The aim is a lattice parameter a of 4.001 Å (tolerance 0.004 Å) for ScSbTeSe2 (single layer), to be reached by varying the share of Se replaced by S. Calculations use PBE in VASP. Only the settings 0, 25, 50, 75 and 100 % are admissible for the calculations.

We start at 0 % and obtain 4.085 Å. The first run used a setting at one end of the available range and gave a value above the target, so only settings on one side remain. The next run, at 25 %, gives 4.060 Å. From a straight line through the last two runs, the target lies near 84 %. Running at the nearest setting, 75 %, yields 4.014 Å. Linear estimation from the two latest runs gives about 89 %. The nearest available setting is 100 %, which returns 3.992 Å. The target of 4.001 Å lies between the results for the neighbouring settings 75 % and 100 %, but neither is within the tolerance. The closest is 100 %, with 3.992 Å. Linear interpolation between the two places the target at about 90 %.

The table below summarizes every run in chronological order.

```
share replaced (%)	a (Å)
0	4.085
25	4.060
75	4.014
100	3.992
```